## Determination of the share of S replaced by Se at which BiSCl (Pnma) attains a target formation energy

The aim was to find the share of S replaced by Se for which the formation energy of BiSCl (Pnma) equals -0.792 eV/atom to within 0.002 eV/atom. To this end, r2SCAN+D3(BJ) calculations were run with VASP. For this search, computations are limited to the settings 0, 25, 50, 75 and 100 %.

A first calculation was made at 50 %, yielding -0.811 eV/atom. With the value below the target and only one run available, a second point was required. At 75 %, -0.802 eV/atom was obtained. The previous change proved too small. Proceeding in the same direction, a run at 100 % was carried out and yielded -0.793 eV/atom. This lies within the tolerance, and the search is ended.

The following table lists every run in the sequence in which it was carried out.

```
share replaced (%),formation energy (eV/atom)
50,-0.811
75,-0.802
100,-0.793
```